Among 10 films with (110) faces that contain tin, which one has an electron affinity of 3.4 eV, within 0.1 eV? Calculations with PBEsol in SIESTA check one candidate at a time. Earlier calculations give the band gap of each candidate. The table lists them.

```
candidate          crystal structure                             film  band gap (eV)
MoSnO4(110)                   I4_1md                            4.7 Å            2.8
GeSn(110)                zinc blende                  4.3 Å, H-capped            1.6
ZrPtSn2Te8(110)                    –          11 Å, Zr at the surface            0.2
Cs2SnI4Br2(110)                 Imm2                            6.6 Å            0.7
SnC(110)                 zinc blende                  5.4 Å, H-capped            2.3
HfPtSn2Te8(110)                    –          11 Å, Hf at the surface            0.3
TiPtSn2Te8(110)                    –          11 Å, Ti at the surface            0.4
Sn(110)                      diamond                  6.9 Å, H-capped            0.9
Ti3Sn3Se2S10(110)                  –           8 Å, Se at the surface            0.5
Sn2H(110)                          –  9 Å, H-capped, H at the surface            0.4
```

Among films with (110) faces that contain tin, earlier results link band gap and electron affinity. A larger band gap mostly means a smaller electron affinity. We pick candidates on that basis.

The first candidate is HfPtSn2Te8(110). Its electron affinity comes out as 4.6 eV.

That is too high. So a crystal with a larger band gap is next: GeSn(110), with 1.6 eV. It gives 3.2 eV.

The value is too low. A smaller band gap should help, so we try Sn(110) (0.9 eV). It gives 3.7 eV.

Result: no crystal found. The runs so far and the search rule place the band gap between 0.9 eV and 1.6 eV. No untried candidate lies in that range. The closest value came from GeSn(110), with 3.2 eV.